Locating the biaxial strain in the (001) plane at which Ti2Nb5 (C2/m) attains a given volume per atom

Using MACE 0.3.16 with MACE-MPA-0, we determine the biaxial strain in the (001) plane at which the volume per atom of Ti2Nb5 (C2/m) comes to 17.85 Å³, allowing a tolerance of 0.02 Å³. Runs are limited to -2, -1, 0, +1 and +2 %, and no intermediate settings are available.

A first calculation is made at 0 % and gives 17.95 Å³. So far the value is too high. It is known that stretching a crystal usually gives it more volume. The search therefore moves to -1 %, which gives 17.89 Å³. A straight line through the last two runs reaches the target at about -1.7 %. The nearest available setting is -2 %, which gives 17.80 Å³. The settings -2 % and -1 % are neighbours, and their results bracket the target of 17.85 Å³. Neither result is within the tolerance, so no setting satisfies the search. The best available is -1 %, which gives 17.89 Å³, while a linear estimate places the target at about -1.4 %.

The following table collects all of these runs in the sequence in which they were performed.

| strain (%) | volume per atom (Å³) |
|---|---|
| 0 | 17.95 |
| -1 | 17.89 |
| -2 | 17.80 |